### Which strain along [0001] under uniaxial stress gives Al3AsP2 (P3m1) the wanted transverse strain

The question is at which strain along [0001] under uniaxial stress the transverse strain of Al3AsP2 (P3m1) reaches -0.09 %, within 0.02 %. I answered it with GFN1-xTB calculations in tblite 0.8.0. Settings other than -1, -0.5, +0.5 and +1 % cannot be run.

I started at +1 %, which gives -0.20 %. The value so far is too low. Since a crystal that is stretched in one direction usually shrinks across it, the next run was +0.5 %, which gave -0.10 %. This lies within the tolerance of the target, which ends the search.